# Finding the strain along [11-20] under uniaxial stress that gives BN (P6_3/mmc) a chosen uniaxial stress

The aim here is a uniaxial stress of -10.5 GPa for BN (P6_3/mmc), to within 1.0 GPa, by adjusting the strain along [11-20] under uniaxial stress. Each trial is a calculation with GFN1-xTB in tblite 0.8.0. The calculations can only be carried out at a fixed set of settings, namely -1.6, -0.8, +0.8 and +1.6 %.

The search opens at +0.8 %, with a result of 6.1 GPa. It is known that more stretching needs more tensile stress. Because the result obtained so far is too high, the next run uses -1.6 %, and it yields -12.8 GPa. The target lies between the results at -1.6 % and +0.8 %, so the next run is at -0.8 %, between the two. It gives -6.3 GPa. No available setting hits the target. The neighbouring settings -1.6 % and -0.8 % bracket -10.5 GPa, yet both results miss it by more than the tolerance allows. The nearest is -1.6 %, which gives -12.8 GPa, and a linear estimate between them places the target at roughly -1.32 %.

The following table gathers the runs from the account above, from first to last.

| strain (%) | uniaxial stress (GPa) |
|---|---|
| 0.8 | 6.1 |
| -1.6 | -12.8 |
| -0.8 | -6.3 |